The Debye temperature of crystals of space group I-4m2 and the choice of a candidate

Among 11 crystals of space group I-4m2, one with a Debye temperature of 567.98 K to within 10.00 K is sought. Each candidate in turn is calculated with PET-OMat-S in UPET. From earlier calculations, the mean nearest-neighbour distances of the candidates are as follows.

```
candidate   mean nearest-neighbour distance (Å)
Al2TlP3                                   2.430
ZnCd2Te2Se                                2.699
In5As4N                                   2.551
Mg5TeSe4                                  2.626
Ga2TlP3                                   2.438
ZrFePdSi2                                 2.463
Mg5TeS4                                   2.512
In2TlP3                                   2.594
TiNbCoSi2                                 2.440
NbSi2C3                                   1.940
Zn5Te2S3                                  2.469
```

Among crystals of space group I-4m2, a larger mean nearest-neighbour distance has mostly gone together with a lower Debye temperature in earlier results, and the choice of candidates follows this trend.

The first candidate is Ga2TlP3, whose Debye temperature comes out as 304.74 K.

The value falls short of the target, so the search moves to a smaller mean nearest-neighbour distance, taking NbSi2C3 (1.940 Å). Its result is 561.19 K.

This crystal is therefore the one sought, and the search ends.